We want the pressure at which TaGeSnC (P3m1) has a density of 8.92 g/cm³. A tolerance of 0.03 g/cm³ is allowed. The runs use PBEsol in GPAW 26.7.0. The available settings are 0, 2, 4 and 6 GPa. No other values can be run.

We start at 0 GPa. The result is 8.42 g/cm³.
The value so far is too low. Since pressure raises the density, the next setting is 2 GPa. It gives 8.60 g/cm³.
A straight line through the last two runs reaches the target at about 5.6 GPa. The nearest available setting is 6 GPa. It gives 8.93 g/cm³.
This is within the tolerance. The search ends after three runs.